A search of crystals of space group Pmmm that contain silicon for a given bulk modulus

We seek, among 10 crystals of space group Pmmm that contain silicon, a crystal whose bulk modulus is 141.0 GPa to within 3.0 GPa. Each candidate is calculated in turn using PET-OMAD-S in UPET 0.3.1. The table lists the mean nearest-neighbour distance of every candidate, taken from earlier calculations.

```
candidate,mean nearest-neighbour distance (Å)
Ti2NbVSi4,2.534
Pt10Si2SnPb,2.539
Ti3VSi2Ge2,2.565
ZrTiSi2,2.700
HfTi2TaSi4,2.603
Hf2SiGeO8,1.926
ZrNbSi2,2.655
Ti7TaSi8,2.597
ZrHfTi2Si4,2.680
Ti3VSi4,2.556
```

Among crystals of space group Pmmm that contain silicon, a larger mean nearest-neighbour distance mostly goes with a lower bulk modulus, according to earlier results. The search uses this rule.

1. We begin with Ti7TaSi8 and obtain 136.5 GPa.
2. This is too low, so a crystal with a smaller mean nearest-neighbour distance is tried next: Ti3VSi2Ge2, whose mean nearest-neighbour distance is 2.565 Å. It gives 132.8 GPa.
3. This departs from the rule of thumb, since the result for Ti3VSi2Ge2 moved away from the target. The mean nearest-neighbour distance is not all that counts. The search continues. With the value too low, Ti2NbVSi4 comes next for its smaller mean nearest-neighbour distance of 2.534 Å, and it gives 150.8 GPa.
4. This result is too high. A crystal with a larger mean nearest-neighbour distance is tried next. That is Ti3VSi4, with a mean nearest-neighbour distance of 2.556 Å. It gives 143.7 GPa.

The search therefore ends with this crystal.